Search among crystals of space group Pm that contain nitrogen for a given density

Candidates are 10 crystals of space group Pm that contain nitrogen. Want density at 5.6 g/cm³, within 0.1 g/cm³. PBE in VASP 6.6.1, one at a time.

Table of candidates with their known mean atomic mass:

```
candidate   mean atomic mass (u)
AlIn2BN4                    40.4
Sc4AlGa3N8                  33.0
Zr3Si3N8                    33.6
Si3GeSn2N8                  36.2
Al2InBN4                    29.5
Hf3Si3N8                    52.3
V3In3N8                     43.5
YGa3N4                      44.3
GaIn2BN4                    45.8
HfSi5N8                     30.8
```

For crystals of space group Pm that contain nitrogen, a higher mean atomic mass mostly goes with a higher density. That is from earlier results. We use it to pick the next candidate.

Si3GeSn2N8 first. Result: 4.7 g/cm³. Under target, so higher mean atomic mass next. Candidate YGa3N4, mean atomic mass 44.3 u. Result: 5.5 g/cm³. This is the one. We stop here.